UPET calculations with PET-OMat-S guide the search. The target is a volume per atom of 26.46 Å³ for ZnCu2SiTe4 (I-42m), within 0.09 Å³. We vary the biaxial strain in the (110) plane. We can run the calculation only at -3, -1.5, 0, +1.5 and +3 %.

We start at +3 %. The result is 28.37 Å³. Physics points the way here: stretching a crystal usually gives it more volume. With the value too high, we pick 0 %. The result is 27.25 Å³. A straight line through the last two runs reaches the target at about -2.1 %. The nearest available setting is -1.5 %. It gives 26.75 Å³. The last two runs give a linear estimate of about -2.4 %. We choose -3 %, the closest setting, and find 26.30 Å³. The target of 26.46 Å³ sits between the results of -3 % and -1.5 %, two adjacent settings. Neither is close enough. So the search stops here. The nearer one is -3 %, which gives 26.30 Å³. A straight line between them meets the target at about -2.5 %.